Problem: for VRh3 (Cu3Au type), which share of V replaced by Sb brings the maximum instantaneous d-shell moment to 1.857 μB within 0.001 μB? Each trial is a PBEsol+DMFT calculation in w2dynamics. All crystal structures had first been relaxed with r2SCAN. The calculations assume a paramagnet at 600 K. The available settings are limited to 0, 25, 50, 75 and 100 %.

At 75 %, the first run gives 1.822 μB.
One run below the target fixes no direction, so a second is made at 25 %, giving 1.857 μB.
Close enough to 1.857 μB, within the tolerance. Done.